The question in this part is which of 10 films that contain tellurium has an ionisation energy of 5.16 eV, within 0.03 eV, where the ionisation energy is calculated for one candidate at a time with PBE+D3(BJ) in SIESTA 5.4.2. These calculations start from crystal structures which had been relaxed with PBE beforehand. Earlier calculations provide the band gap of all the candidates, and these values are collected in the following table.

| candidate | crystal structure | film | band gap (eV) |
|---|---|---|---|
| BeCdTeSe(11-20) | P3m1 | 10.4 Å | 1.8 |
| B2Te5(100) | I4/m | 8.0 Å | 0.9 |
| MgHgTeSe(11-20) | R3m | 13.5 Å | 1.2 |
| Mg2ZnTe2S(11-20) | P3m1 | 6.5 Å | 2.2 |
| ZnCd2Te3(100) | I-4m2 | 4.6 Å | 2.2 |
| LiInTe2(11-20) | P3m1 | 6.9 Å | 1.2 |
| Ga2TeS2(100) | I4_1md | 7.2 Å | 2.0 |
| ZnCdTe2(11-20) | P3m1 | 4.5 Å | 2.7 |
| Sb4Te5Se(010) | Cm | 8.5 Å | 0.9 |
| Zn4CdTeS4(11-20) | R3m | 4.0 Å | 2.9 |

Since earlier results for films that contain tellurium show that a larger band gap generally comes with a higher ionisation energy, this was used as a guide in the search.

The first calculation was done for Sb4Te5Se(010), and the result is 4.84 eV. This is too low, so the next candidate should have a larger band gap: BeCdTeSe(11-20), with a band gap of 1.8 eV, which gives 5.55 eV. The result is too high, which points to a smaller band gap. The next candidate is therefore MgHgTeSe(11-20), with a band gap of 1.2 eV, and it gives 5.15 eV. This value is sufficiently close to the target, so this crystal is the one the search was aiming for.